In this exercise, we look for the biaxial strain in the (0001) plane at which Co2Ni2WSi7 (R3m) has a volume per atom of 12.93 Å³, to within 0.02 Å³. The calculations use PBEsol in VASP. The settings you can choose from are -1, -0.5, 0, +0.5 and +1 %, and nothing in between can be run.

At 0 %, the first calculation gives 13.10 Å³. We move to -0.5 %, since the value so far is too high and stretching a crystal usually gives it more volume. This run gives 13.02 Å³.

From a straight line through the last two points, the target should lie near -1.06 %. The closest setting we can use is -1 %, and there the result is 12.94 Å³. The result is within the tolerance, and the search is finished after three runs.